### Determination of the biaxial strain in the (0001) plane at which AlN (wurtzite) attains a target density

For AlN (wurtzite), the biaxial strain in the (0001) plane giving a density of 3.20 g/cm³, with a tolerance of 0.01 g/cm³, was searched for. The calculations were carried out at the PBE level using VASP. Runs are available at -1.5, -0.75, 0, +0.75 and +1.5 % only.

The search was started at +1.5 %. The result was 3.13 g/cm³. So far the result is too low. It is known that stretching a crystal usually lowers its density. Accordingly, 0 % is chosen as the next setting, and 3.20 g/cm³ is obtained. This lies within the tolerance, and the search is ended.